Number of layers as a control on the electron affinity of SnF4 (I4/mmm)

The task: find the number of layers at which SnF4 (I4/mmm) has an electron affinity of 6.8 eV, within 0.1 eV. We calculate with LDA in GPAW. Before these calculations, we relax the crystal structures with r2SCAN+D3(BJ). Here the calculation accepts only a few settings, namely 1, 2, 3 and 4 layers.

A first calculation at 2 layers gives 7.2 eV. That is too high, and one run does not show which way to go, so we try 3 layers. It gives 7.5 eV. The last step goes the wrong way, so we try 1 layer, on the other side. It gives 6.8 eV. The result matches 6.8 eV within the tolerance, which ends the search.

The following table gathers each of these runs in the sequence we performed them.

| layers | electron affinity (eV) |
|---|---|
| 2 | 7.2 |
| 3 | 7.5 |
| 1 | 6.8 |